One candidate at a time, PBEsol calculations in the unnamed code give the substitution energy of 14 zinc-doped crystals that contain silicon, until one reaches 1.65 eV within 0.10 eV.

For each candidate, the change in volume per atom is already known from previous calculations:

\begin{tabular}{lrrr}
\hline
candidate & crystal structure & defect & change in volume (\%) \\
\hline
LaFeSi & P4/nmm & Zn-doped, cell of 24 atoms & 0.72 \\
NiIr2RuSi8 & Cmmm & Zn-doped, cell of 24 atoms & 0.60 \\
W2MoSi4Ge2 & Cm & Zn-doped, cell of 27 atoms & 0.47 \\
Co2PdPtSi4 & Pm & Zn-doped, cell of 32 atoms & 1.38 \\
ThRhSi3 & I4mm & Zn-doped, cell of 25 atoms & 0.46 \\
GaCuSiSe4 & I-4 & Zn-doped, cell of 35 atoms & -0.24 \\
Co3PdSi3Ge & R3 & Zn-doped, cell of 32 atoms & -0.33 \\
Ni2Pt2SiGe3 & Pm & Zn-doped, cell of 32 atoms & -0.13 \\
CuAgHgSiSe4 & I-4 & Zn-doped, cell of 32 atoms & -1.41 \\
Ni8Si3Ge & Pm & Zn-doped, cell of 24 atoms & 1.60 \\
HfNi2Si2 & I4/mmm & Zn-doped, cell of 25 atoms & 0.62 \\
K2Ag2SiGeO6 & C2 & Zn-doped, cell of 36 atoms & -0.85 \\
TiSiGe & Fdd2 & Zn-doped, cell of 36 atoms & 0.59 \\
BaSi2 & Pnma & Zn-doped, cell of 48 atoms & -0.24 \\
\hline
\end{tabular}

Within zinc-doped crystals that contain silicon, earlier results link a larger change in volume per atom to a higher substitution energy in most cases. This points the search to the next candidate.

First comes Zn-doped GaCuSiSe4, whose substitution energy is 0.61 eV. To raise the result, we choose Zn-doped HfNi2Si2, whose change in volume per atom of 0.62 % is larger. The calculation gives 1.69 eV. With a value this close to the target of 1.65 eV, this crystal is the answer, found after two runs.